### Screening films with (11-20) faces by ionisation energy

Looking among 12 films with (11-20) faces for an ionisation energy of 4.045 eV within 0.080 eV. Ionisation energy is calculated for one candidate at a time, with PBE in SIESTA. Geometries come from an earlier relaxation with PBEsol.

The table gives the band gap of each candidate, taken from earlier calculations.

```
candidate	crystal structure	film	band gap (eV)
GeSn2C(11-20)	R3m	7.8 Å	0.16
Si3Ge(11-20)	R3m	5.8 Å, H-capped	1.51
Zn3CdHgS5(11-20)	R3m	7.8 Å	2.13
InAlN2(11-20)	–	8 Å, In at the surface	1.11
ScGaN2(11-20)	P3m1	8.4 Å	1.92
Cd5TeSeS3(11-20)	R3m	6.4 Å	1.83
LiNbO3(11-20)	R3c	5.1 Å	3.51
Al2SbP(11-20)	R3m	18.5 Å	0.33
AlCuTe2(11-20)	P3m1	6.4 Å	0.23
K4ZnP2(11-20)	R-3m	13.9 Å	0.58
GaInAs2(11-20)	R3m	4.2 Å	1.72
AlInCdO4(11-20)	R3m	6.6 Å	1.38
```

Among films with (11-20) faces, a larger band gap has mostly gone with a higher ionisation energy in earlier results. The choice follows this.

First candidate: Al2SbP(11-20), ionisation energy 4.511 eV.

The result is too high, so GeSn2C(11-20) follows, its band gap smaller at 0.16 eV. Result 4.113 eV.

This is the crystal sought, found after two runs.